How the band gap of MgS (rock salt) responds to strain along [001] under uniaxial stress

At which strain along [001] under uniaxial stress does MgS (rock salt) have a band gap of 2.798 eV, to within 0.010 eV? We address this with RPBE calculations in GPAW. The atomic positions and cell shapes were taken from a prior PBEsol relaxation. Runs were possible only at the settings 0, +1, +2 and +3 %.

We begin at +1 %. The result is 2.896 eV.
This is too high. One run does not show which direction to go, so a second run is made at 0 %. It gives 2.965 eV.
By a linear estimate, the target lies at roughly +2.4 %. The run is made at +2 %, the nearest available setting. It returns 2.833 eV.
The last two runs suggest, on a straight line, a setting of about +2.5 %. The closest available choice is +3 %, which gives 2.775 eV.
Between +2 % and +3 % there is no further setting to try. The target of 2.798 eV falls between their results, yet neither is close enough. Of the two, +3 % comes closest with 2.775 eV. A straight line through both results crosses the target at roughly +2.6 %.

The table below lists all runs described above, in the order in which they were made.

| strain (%) | band gap (eV) |
|---|---|
| 1 | 2.896 |
| 0 | 2.965 |
| 2 | 2.833 |
| 3 | 2.775 |